Which of 9 crystals that contain gold has a shear modulus of 37.3 GPa, within 1.0 GPa? The shear modulus is calculated for one candidate at a time, with EAM in LAMMPS 22 Jul 2025.

From earlier calculations, we already have the volume per atom for each candidate:

| candidate | structure | volume per atom (Å³) |
|---|---|---|
| Au5Pd3 | P4mm | 16.1 |
| FeAuPt2 | P4/mmm | 14.4 |
| CoAgAu2 | Pmm2 | 15.5 |
| Ni3Au | Cu3Au type | 12.4 |
| CuAuPd | P2/c | 14.7 |
| Fe3Ni8Au | Pmmm | 11.6 |
| Ag7Au | Pmm2 | 17.1 |
| Co3Au5 | P4mm | 14.7 |
| Ag3Au | P4/mmm | 16.9 |

The choice is guided by earlier results. In crystals that contain gold, a larger volume per atom mostly comes with a lower shear modulus. We start with Ag3Au. The result is 32.3 GPa. Too low. We move to a smaller volume per atom and pick Au5Pd3 (16.1 Å³). The result is 34.4 GPa. That is too low. So a crystal with a smaller volume per atom comes next: CoAgAu2, whose volume per atom is 15.5 Å³. It gives 37.4 GPa. The result matches 37.3 GPa within the tolerance. The search among the crystals stops here.